Which of 10 crystals of two elements has a density of 8.283 g/cm³, within 0.400 g/cm³? We calculate the density one candidate at a time with PET-OMat-S in UPET. Here are the candidates with their known mean atomic masses:

```
candidate   structure  mean atomic mass (u)
FeMo             Cmmm                 75.90
Cu2Pb          I4/mmm                111.43
AgAs3      Cu3Au type                 83.16
LiH         rock salt                  3.97
Co5Os             R32                 80.82
VCu8           I4/mmm                 62.15
CO2            P6_222                 14.67
TaW3           P4/mmm                183.12
MnB2           P6/mmm                 25.52
Co5Ru            P2/m                 65.96
```

Among crystals of two elements, a higher mean atomic mass has mostly gone with a higher density in earlier results, and this guides which candidate we try.

First up is MnB2, which gives 5.616 g/cm³. Because the result is too low, VCu8 is calculated next. Its mean atomic mass of 62.15 u is higher, and it yields 8.487 g/cm³. The value is within the tolerance, so the search ends with this crystal after two runs.